At what biaxial strain in the (001) plane does Ti2NiWSi4 (Pm) have a density of states near the Fermi level of 0.44 states/eV per atom, within 0.01 states/eV per atom? This is determined by calculation, using PBEsol in GPAW. For this study, calculations are possible at -2.4, -1.2, 0, +1.2 and +2.4 % and at no other setting.

The initial run was made at 0 % and gave 0.48 states/eV per atom. The result exceeds the target, but one run cannot show the trend. A second run at +2.4 % gives 0.54 states/eV per atom. A straight line through the last two runs reaches the target at about -1.6 %. The nearest available setting is -1.2 %, which gives 0.44 states/eV per atom. The value falls within tolerance, which concludes the search after three runs.